Among 14 crystals that contain gallium, the aim was to find one with a density of 5.20 g/cm³ within 0.10 g/cm³. The density was calculated for one candidate at a time with PET-OMAD-S in UPET.

The table below lists the mean atomic mass, known in advance for each candidate.

| candidate | structure | mean atomic mass (u) |
|---|---|---|
| HfGaAu | P-6m2 | 148.39 |
| Li2Ga | Cmcm | 27.87 |
| AlGaS3 | C2/m | 38.58 |
| CaAl2GaAs | P3m1 | 47.74 |
| GaIn3As3P | Pm | 83.74 |
| Ga3Fe | P4_2/mnm | 66.25 |
| Al2GaIn3Sb6 | C2 | 99.89 |
| AlGa2InAs4 | R3m | 72.62 |
| AlGa2InP4 | P222_1 | 50.64 |
| Al2GaPN2 | P2_1 | 30.45 |
| AlGaCdTe4 | I-4 | 102.79 |
| AlGaInAs3 | Pmn2_1 | 72.72 |
| Ga4In3As5P2 | R3m | 75.71 |
| Ga3AlAs4 | Pm-3m | 66.98 |

Candidates were selected using the trend found earlier for crystals that contain gallium: a higher mean atomic mass mostly came with a higher density.

A first calculation for Li2Ga yielded a density of 3.09 g/cm³. Since the value fell short of the target, the next candidate had a higher mean atomic mass. This was AlGa2InP4 (50.64 u), which gave 3.92 g/cm³. According to a linear estimate, the target corresponded to a mean atomic mass of about 85.76 u. The next candidate was GaIn3As3P (83.74 u), which gave 5.33 g/cm³. From the last two results, a straight line indicated a mean atomic mass of about 80.69 u. Of the crystals not yet calculated, Ga4In3As5P2 (75.71 u) was closest and gave 5.18 g/cm³. This value agreed with the target of 5.20 g/cm³ within the tolerance, and the crystal was taken as the one sought.